This search goes through 11 crystals that contain gallium to find a band gap of 1.418 eV within 0.060 eV. The calculations use PBE in Quantum ESPRESSO 7.5, one candidate at a time. Before these calculations, the structures were relaxed with PBEsol.

The candidates and their known mean atomic masses are listed below.

| candidate | structure | mean atomic mass (u) |
|---|---|---|
| GaIn4As3P2 | R3m | 81.57 |
| YSc3Ga3N7 | R3m | 37.93 |
| Ga3In3Sb2N4 | Cm | 71.10 |
| Ti3Ga4Mo3 | Amm2 | 71.03 |
| Ga2BiN3 | Cm | 65.07 |
| GaIn3P4 | Amm2 | 67.26 |
| Ga5Sb4P | I-4 | 86.66 |
| AlGa3AsP3 | R3m | 50.50 |
| ScAlGa2O6 | R3 | 30.74 |
| GaAlAs2 | P-4m2 | 61.64 |
| GaIn2N3 | P3m1 | 56.90 |

Among crystals that contain gallium, a higher mean atomic mass mostly goes with a smaller band gap. This is known from earlier results. We use it to choose the next candidate.

The first calculation, for Ga2BiN3, gives 0.630 eV. The result is below the target. A lower mean atomic mass is chosen next: AlGa3AsP3, with 50.50 u, which gives 1.450 eV. The crystal therefore meets the target. No further candidates were examined.